We have 14 point defects in crystals that contain calcium and want one with a substitution energy of -1.1 eV, give or take 0.1 eV. The substitution energy is calculated with PET-MAD-S 1.6, using UPET, for one crystal at a time.

Earlier calculations provide the change in volume per atom for all candidates, listed here.

| candidate | crystal structure | defect | change in volume (%) |
|---|---|---|---|
| CaPbS2 | R-3m | As-doped, cell of 28 atoms | 1.1 |
| CaSiGe | R3m | Ga-doped, cell of 36 atoms | 0.7 |
| SrCaTi2O6 | I-42m | Ba-doped, cell of 40 atoms | 1.1 |
| CaHgBi | half-Heusler | Cd-doped, cell of 24 atoms | 0.3 |
| Ca4In4SbAs3 | R3m | P-doped, cell of 48 atoms | -1.3 |
| CaCuSb | P6_3/mmc | Se-doped, cell of 24 atoms | -1.5 |
| CaBe2Ge2 | P4/nmm | Pb-doped, cell of 30 atoms | 3.0 |
| CaCuO2 | P4/mmm | Te-doped, cell of 32 atoms | 4.2 |
| Ca2Mg3In | R-3m | Au-doped, cell of 24 atoms | -3.1 |
| Ca2LiTl | Heusler | Ge-doped, cell of 32 atoms | -1.9 |
| BaCaNb2O6 | P4mm | Na-doped, cell of 40 atoms | -0.5 |
| Na4CaCS | P-6m2 | As-doped, cell of 28 atoms | 1.8 |
| CaAl2 | cubic Laves | Ge-doped, cell of 24 atoms | -0.5 |
| Ca4Ag2PbBi | R-3m | Zn-doped, cell of 32 atoms | 0.0 |

Among point defects in crystals that contain calcium, a larger change in volume per atom has mostly gone with a higher substitution energy in earlier results. This tells us where to look first.

For Cd-doped CaHgBi, our first candidate, the calculation gives 0.1 eV.

That is too high, so we turn to a crystal with a smaller change in volume per atom: Ge-doped Ca2LiTl, with -1.9 %. It gives -0.3 eV.

To bring the result down, we pick a crystal with a smaller change in volume per atom, namely Au-doped Ca2Mg3In at -3.1 %. The calculation gives -1.1 eV.

This result agrees with -1.1 eV within the tolerance, and the search ends with this crystal after three runs.